This search looks for the number of layers at which the minimum direct gap of MoTe2 (P6_3/mmc) equals 1.12 eV, to within 0.01 eV. All runs are done with LDA in SIESTA. Before these calculations, the structures had been relaxed with rev-vdW-DF2. Only 1, 2, 3 and 4 layers are possible as settings for the runs.

At 4 layers, the first value is 1.03 eV.

The first result, from a setting at the edge of the range, falls short of the target. What is left lies on one side of that setting. The run with 3 layers follows, and its result is 1.05 eV.

The last step went the right way but not far enough. The next run, further on at 1 layer, gives 1.12 eV.

This is within the tolerance, and the search ends after three runs.